The effective electron mass of AlB3N4 (Imm2) is to be brought to 0.52 mₑ, within 0.01 mₑ, by a suitable choice of pressure. The calculations use PBE+D3(BJ) in VASP. Calculations can be run only at the settings 0, 1.5, 3 and 6 GPa, so the answer has to be taken from among these values.

The search starts at 0 GPa, with a result of 0.66 mₑ. The first run used a setting at one end of the available range, and its result was too high. Only settings on one side of it remain, so the next run uses 1.5 GPa, which gives 0.57 mₑ. The last two results, joined by a straight line, reach the target at about 2.3 GPa. A run at 3 GPa, the nearest setting, gives 0.52 mₑ. The target, 0.52 mₑ, is reached within the tolerance, so the search ends.

For reference, all of these runs are collected in the following table in the order they were carried out.

| pressure (GPa) | electron mass (mₑ) |
|---|---|
| 0 | 0.66 |
| 1.5 | 0.57 |
| 3 | 0.52 |